## Locating the share of In replaced by Sc at which AlGaIn2O6 (R3) attains a given density

The aim of this series is to determine at which share of In replaced by Sc the density of AlGaIn2O6 (R3) reaches 5.12 g/cm³, within 0.10 g/cm³. Calculations with MACE-MPA-0+D3(BJ) in MACE are used to answer this. Only the settings 0, 25, 50, 75 and 100 % are open to calculation in the present work.

The initial run was made at 50 % and produced 5.55 g/cm³.

The value exceeds the target, but from one run it cannot be told which way to go. A second calculation at 0 % was carried out for this reason and yielded 6.51 g/cm³.

A linear estimate from the last two results places the target at about 72 %. The run was made at 75 %, the closest setting available, and yielded 5.07 g/cm³.

This lies within the tolerance of the target, and the search is concluded after three runs.